# Adjusting the strain along [001] under uniaxial stress to bring Ta3NbC4 (C2/m) to a target density

The task is to find the strain along [001] under uniaxial stress for which the density of Ta3NbC4 (C2/m) equals 12.66 g/cm³, allowing 0.01 g/cm³. Runs are done with PBE in VASP. Calculations are limited to the settings -0.5, 0, +0.5 and +1 %.

Starting at 0 % gives 12.63 g/cm³. The result is too low, and stretching a crystal usually lowers its density. Moved to -0.5 % accordingly, which gives 12.66 g/cm³. The run at -0.5 %, with 12.66 g/cm³, is close enough to 12.66 g/cm³. Total: two runs.